My aim in this section is to find the biaxial strain in the (11-20) plane at which Cs2SnI3Br3 (R3m) attains a volume per atom of 42.0 Å³, to within 0.1 Å³. The calculations were done with r2SCAN, using VASP. Calculations are available only at the following settings: -2, -1, 0, +1 and +2 %.

I started the search at -2 %, where the value comes out as 41.0 Å³. The value so far is too low. Since stretching a crystal usually gives it more volume, I move to -1 %, which gives 41.5 Å³. On a linear estimate from the last two runs, the target lies at about 0.0 %. The next run was therefore at 0 %, which is as close as the settings allow, and it gives 42.1 Å³. That is close enough to 42.0 Å³, and the search is complete.